PET-OMAD-S calculations in UPET locate the biaxial strain in the (010) plane that gives SiSn (Cm) a strain normal to the plane of -1.53 %, within 0.20 %. The setup permits calculations at -2, -1, +1 and +2 % and at no other settings.

A first calculation at -2 % returns 1.75 %. The current result is too high, and a crystal that is stretched in a plane usually gets thinner across it. The search therefore tries +1 % next and obtains -0.76 %. A straight line through the last two runs reaches the target at about +1.9 %. The nearest available setting is +2 %, which gives -1.49 %. The result lies within the tolerance, which ends the search after three runs.